We look for the biaxial strain in its plane that brings the band gap of WSe2 (single layer) to 1.412 eV, within 0.009 eV, calculating each setting with WC in FLEUR MaX-R8.1. Before these calculations, the structures were relaxed with r2SCAN. The settings available for the runs are -0.5, 0, +0.5 and +1 %, and no others.

At -0.5 %, the first result is 1.593 eV.

The value from the first run, made at the extreme setting, is too high. With only one direction left, we take 0 % next. The result is 1.531 eV.

Following a straight line through the two latest results, the target should lie near +0.96 %. The run at +1 %, the nearest setting, gives 1.412 eV.

That is within the tolerance, and the search ends after three runs.